Among 13 crystals that contain magnesium, a crystal with a band gap of 2.03 eV within 0.07 eV is sought. The band gap is calculated for one candidate at a time, with LDA in GPAW 26.7.0.

Earlier calculations give the formation energy of every candidate, as listed in the following table.

```
candidate,structure,formation energy (eV/atom)
MgCdS2,P3m1,-1.106
Mg3BN3,P4/mmm,-1.059
Mg2ZrSnS2O4,I4/m,-1.971
Mg2PBr,P-6m2,-0.852
Mg3Cd5S8,Pm,-1.002
MgCd2SeS2,P3m1,-0.894
MgZn3O4,P3m1,-2.011
Mg2PbAsBr3,P4/mmm,-1.026
MgScAg2,Heusler,-0.335
MgAuSn,half-Heusler,-0.528
Mg6Te3SeS2,Cm,-1.109
MgZn2Se3,Imm2,-0.848
Mg2AlCuTe4,I-42m,-0.552
```

A trend is known from earlier results for crystals that contain magnesium: a higher formation energy mostly goes with a smaller band gap. It is applied here to guide the choice.

The band gap of MgZn2Se3, taken first, comes out as 1.64 eV. As the last value lies below the target, MgCdS2, with a lower formation energy of -1.106 eV/atom, follows. It yields 1.86 eV. A straight-line estimate through the last two results gives a formation energy of about -1.305 eV/atom. The nearest remaining candidate, Mg6Te3SeS2 at -1.109 eV/atom, yields 1.99 eV. The crystal sought is thereby found, and no further candidates are examined.